Which biaxial strain in the (0001) plane gives SiC (P6_3mc) a density of 3.264 g/cm³, within 0.010 g/cm³, is the question here, and calculations with EDIP in LAMMPS 22 Jul 2025 settle it. Only the settings -2.4, -1.2, 0, +1.2 and +2.4 % enter the calculations, so the answer must come from among them.

A first run at 0 % returns 3.208 g/cm³. The current result is too low, and stretching a crystal usually lowers its density. The next run therefore uses -2.4 % and yields 3.332 g/cm³. From the last two runs, a linear estimate gives about -1.1 %. The nearest setting we can use is -1.2 %, which yields 3.268 g/cm³. This is within the tolerance of the target value, so the search ends.